### The biaxial strain in the (100) plane at which Mg4ZnCdAs4 (Pm) reaches a target mean nearest-neighbour distance

Runs with PET-OMat-S+D3(BJ) in UPET are used to find the biaxial strain in the (100) plane at which Mg4ZnCdAs4 (Pm) has a mean nearest-neighbour distance of 2.6245 Å, to within 0.0005 Å. Calculations are available only at the following settings: -1.5, -1, -0.5 and 0 %.

The search begins at -0.5 %, which gives 2.6231 Å. The next run uses 0 % and gives 2.6248 Å. This choice follows from the value so far being too low, since stretching a crystal usually moves its atoms apart.

That is close enough to 2.6245 Å, and no further runs are made. In total two runs were needed. An interpolation between the runs places exactly 2.6245 Å at about -0.088 %.